The task is to find the pressure for which the mean nearest-neighbour distance of ScZrInCo2 (Cmmm) equals 2.524 Å, allowing 0.001 Å. Runs are done with LDA in VASP 6.6.1. The available settings are 0, 2.5, 5 and 7.5 GPa. No runs are possible between or beyond them.

Starting at 0 GPa gives 2.540 Å. 2.5 GPa next, because the value is too high and pressure usually brings the atoms closer together. Result: 2.532 Å.

Drawing a straight line through the last two points puts the target near 5.0 GPa. The closest setting on offer is 5 GPa. Result: 2.523 Å. This is close enough to 2.524 Å, so the search ends here, after three runs.